# Crystals of space group C2: looking for a chosen density

I look for a density of 4.7 g/cm³, within 0.2 g/cm³, among 10 crystals of space group C2. The calculations are done with r2SCAN in VASP 6.6.1, one crystal at a time. Each candidate comes with a known mean atomic mass, given in this table.

| candidate | mean atomic mass (u) |
|---|---|
| HfNbN2 | 74.85 |
| Li4ZrTiO6 | 21.90 |
| HfSi3Ge2N8 | 37.15 |
| In3As2P | 87.55 |
| Al2In4Sb3As3 | 91.94 |
| TaVMo8Si3Ge3 | 81.35 |
| Si2CO6 | 18.24 |
| Cd2Cu2Ag2GeSnSe8 | 86.92 |
| Al2Ga3In4BSb10 | 97.54 |
| GeC3O8 | 19.72 |

Among crystals of space group C2, a higher mean atomic mass has mostly gone with a higher density in earlier results, so I let that steer the search.

To begin, I calculate GeC3O8 and obtain a density of 3.7 g/cm³. Since the value lies below the target, I choose a crystal with a higher mean atomic mass. This is HfSi3Ge2N8 (37.15 u), which gives 5.7 g/cm³. Drawing a straight line through the two latest points, I expect the target at a mean atomic mass of about 28.43 u. I take Li4ZrTiO6, at 21.90 u, the nearest one left, and obtain 3.9 g/cm³. I was aiming for 4.7 g/cm³. By the guiding rule and what I have computed, the mean atomic mass of the crystal I am after should lie between 21.90 u and 37.15 u. None of the remaining candidates sits in that interval, so I end the search. The closest was Li4ZrTiO6, at 3.9 g/cm³.